For Y2O3 (P2_1/m), find the share of Y replaced by In that gives a formation energy of -1.485 eV/atom, within 0.100 eV/atom. Method SevenNet-0, program SevenNet. The settings are limited to 0, 12.5, 50, 75 and 100 %.

At 12.5 % the result is -3.248 eV/atom. Below target, direction unknown. Second run at 75 %: -2.003 eV/atom. Right direction, not far enough. Next 100 %: -1.501 eV/atom. The target of -1.485 eV/atom is met within tolerance, so the search stops here.